Search among 11 crystals of space group P2_1/c that contain oxygen for a band gap of 2.0 eV, within 0.2 eV. Method: r2SCAN in VASP, one candidate per run. Previously calculated mean nearest-neighbour distances of the candidates are as follows.

```
candidate  mean nearest-neighbour distance (Å)
Ba2Sb2O5                                 2.127
TaFeO4                                   1.980
TaAsO                                    2.198
ScTaO4                                   1.994
TiSiO4                                   1.798
Ba2TaBiO6                                2.191
Sn2O3                                    2.083
Y2Si2O7                                  1.742
VTeO4                                    1.843
SrBiO3                                   2.226
NaHSO4                                   1.449
```

Guide for the choice: in earlier results on crystals of space group P2_1/c that contain oxygen, those with a larger mean nearest-neighbour distance mostly had a smaller band gap.

Candidate 1, Y2Si2O7: band gap 5.6 eV.

Too high. Next is Ba2Sb2O5, with the larger mean nearest-neighbour distance of 2.127 Å, giving 2.0 eV.

With a target of 2.0 eV, this crystal meets the criterion, and no further crystals are needed.